For TaVC2 (R-3m), the strain along [0001] under uniaxial stress that gives a mean nearest-neighbour distance of 2.1517 Å, within 0.0005 Å, is sought with PBE calculations in CP2K 2026.2. Available settings for runs: 0, +0.75, +1.5 and +2.25 %, and none in between.

Starting at 0 % gives 2.1489 Å. The current value is too low. As stretching a crystal usually moves its atoms apart, the search steps to +1.5 % and obtains 2.1548 Å. The last two runs, joined by a straight line, point to about +0.71 %. +0.75 % is the closest available and gives 2.1519 Å. That is close enough to 2.1517 Å, within tolerance, so no further run is made.